Dependence of the volume per atom of GaIn3Se2S2 (P3m1) on the pressure

For GaIn3Se2S2 (P3m1), the pressure is varied until the calculated volume per atom equals 24.511 Å³ within 0.200 Å³. All runs use PBE+D3(BJ) in the unnamed code. Calculations are available only at the settings 0, 1.5, 3 and 6 GPa.

Starting at 1.5 GPa, the calculation produces 25.340 Å³.

It is established that pressure lowers the volume per atom. Since the value so far is too high, the search moved to 3 GPa, where the calculation gave 24.490 Å³.

This meets the target of 24.511 Å³ within the tolerance, and the search concludes after two runs.

If the results are interpolated, the setting that gives exactly 24.511 Å³ is about 2.96 GPa.